This search finds the thickness of a film with (10-10) faces that brings the minimum direct gap of MgS (wurtzite) to 4.39 eV, with a tolerance of 0.02 eV. All runs were done with HSE06@PBE in GPAW. The structures used here were first relaxed with r2SCAN. The tabulated values were then calculated on those fixed structures. For this question, the choice is limited to 3.5, 7, 10.5 and 13.9 Å, since those are the only settings at which runs are possible.

A first calculation at 13.9 Å returns 4.29 eV.

We began at the edge of the range of settings, and the value fell short. The search can only continue on the remaining side, and the next candidate is 10.5 Å, giving 4.30 eV.

The direction was right, but the step was too short. The next run, further on at 3.5 Å, gives 4.78 eV.

The runs at 3.5 Å and 10.5 Å fall on either side of the target. The next run, at 7 Å between them, yields 4.39 eV.

Done after four runs: the setting 7 Å gives 4.39 eV, within tolerance.